To find which of 12 crystals of four elements reaches a Debye temperature of 710 K within 20 K, candidates are calculated in turn with PET-OMAD-S+D3(BJ) in UPET. The volume per atom of each candidate is already known from earlier calculations and is listed in the table below.

```
candidate,volume per atom (Å³)
Cd3TeSeS (Pmm2),27.846
Mg5ZnAl4N8 (P1),10.534
In5SbAs2P2 (I-4m2),27.354
Al5Ga2In3As10 (Pm),23.635
Ga6SbAsP4 (Cm),21.061
Zn2Cd2TeS3 (P3m1),23.111
Al6GaAs6P (Imm2),21.866
Al2Ga4P3N3 (C222),14.659
GaB2Sb2As (Imm2),18.660
Zn2SiGeSb4 (I-4),26.581
Al5GaP4N2 (Cm),16.173
YSc4InN6 (Cm),11.634
```

Among crystals of four elements, a larger volume per atom has mostly gone together with a lower Debye temperature in earlier results, and the search uses this as a guide.

1. The first candidate is Al5Ga2In3As10, and its Debye temperature comes out as 296 K.
2. To raise the value toward the target, we move to a smaller volume per atom with Mg5ZnAl4N8, whose volume per atom is 10.534 Å³. Its result is 719 K.

The result falls within the tolerance, so this crystal is the one sought, found after two runs.